We look for a crystal among 11 crystals of two elements with a density of 6.78 g/cm³. A deviation of up to 0.40 g/cm³ is accepted. Each candidate is calculated separately with GPAW at the PBEsol level. For all candidates, the mean atomic mass is known in advance:

```
candidate             mean atomic mass (u)
GeSn5 (P3m1)                        111.03
Li2Se (Pn-3m)                        30.95
HgCl (I4_1/amd)                     118.02
Al2Ge (I4/mcm)                       42.20
Ca2Si (antifluorite)                 36.08
SrIn3 (Cu3Au type)                  108.02
PdBi2 (P31m)                        174.79
KNa (CsCl type)                      31.04
TiO2 (fluorite)                      26.62
Ta3Al (R-3m)                        142.46
LiIn3 (Cu3Au type)                   87.85
```

Earlier results for crystals of two elements show a trend. Those with a higher mean atomic mass mostly have a higher density. We use this to guide the choice. The search begins with Ta3Al, which gives 13.78 g/cm³. Too high. We move to a lower mean atomic mass and try Al2Ge (42.20 u). The result is 3.84 g/cm³. A straight line through the last two points hits the target near a mean atomic mass of 71.85 u. The best remaining match is LiIn3, at 87.85 u. Its result is 6.56 g/cm³. This crystal matches the target within the tolerance. The search is done.